**The biaxial strain in the (001) plane at which YScGaAu (P-43m) reaches a target strain normal to the plane**

We determine the biaxial strain in the (001) plane at which YScGaAu (P-43m) has a strain normal to the plane of -1.59 %. The tolerance is 0.20 %. Calculations use PET-OMAD-S as implemented in UPET 0.3.1. Calculations are available only at -1.6, -0.8, +0.8 and +1.6 %.

We start at +0.8 %. This gives -1.10 %.

The result to date is too high. The next step follows from the fact that a crystal that is stretched in a plane usually gets thinner across it. Setting +1.6 % gives -2.16 %. No available setting meets the target. The neighbouring settings +0.8 % and +1.6 % bracket -1.59 %, but both miss the tolerance. +0.8 % comes closest and gives -1.10 %. A straight line between the two results crosses the target near +1.17 %.